Screening sheets that contain hafnium for a target minimum direct gap

This section follows a search through 11 sheets that contain hafnium for a minimum direct gap of 1.73 eV, with a tolerance of 0.07 eV, where each candidate was calculated in turn with r2SCAN+rVV10 in VASP. The table below lists the mean nearest-neighbour distance of each candidate, as known from earlier calculations.

| candidate | form | mean nearest-neighbour distance (Å) |
|---|---|---|
| Zr2HfSnSe8 | 2 layers | 2.671 |
| HfSnO3 | 2 layers | 2.087 |
| ZrHfSn2S8 | single layer | 2.538 |
| ZrHfSn2Se8 | single layer | 2.668 |
| HfTiSe2S2 | 2 layers | 2.497 |
| Hf2IBrN2 | single layer | 2.409 |
| Hf2BrN2Cl | single layer | 2.340 |
| Hf2BrN2F | single layer | 2.271 |
| Hf2TiS6 | 2 layers | 2.465 |
| HfTeSe | single layer | 2.738 |
| HfSeS | 3 layers | 2.581 |

Since earlier results for sheets that contain hafnium mostly pair a larger mean nearest-neighbour distance with a smaller minimum direct gap, candidates were chosen with this in mind. Starting with HfTiSe2S2, the calculation yields 0.39 eV. As the result falls short of the target, Hf2BrN2F, with a smaller mean nearest-neighbour distance of 2.271 Å, is calculated next and gives 2.84 eV. From a straight line through the last two results, the target should lie at a mean nearest-neighbour distance of about 2.373 Å. Among the remaining crystals, Hf2BrN2Cl, at 2.340 Å, is closest and gives 2.82 eV. To bring the value down, the search moves to a larger mean nearest-neighbour distance and takes Hf2TiS6 (2.465 Å), which gives 1.39 eV. Drawing a straight line through the last two points gives a mean nearest-neighbour distance of roughly 2.435 Å for the target, and the nearest remaining candidate, Hf2IBrN2 (2.409 Å), yields 2.62 eV. After five runs, the search closes without finding the crystal. The rule that guided it, applied to the values obtained, calls for a mean nearest-neighbour distance from 2.409 Å to 2.465 Å, but no remaining candidate has a mean nearest-neighbour distance in that range. The closest value came from Hf2TiS6, which gave 1.39 eV.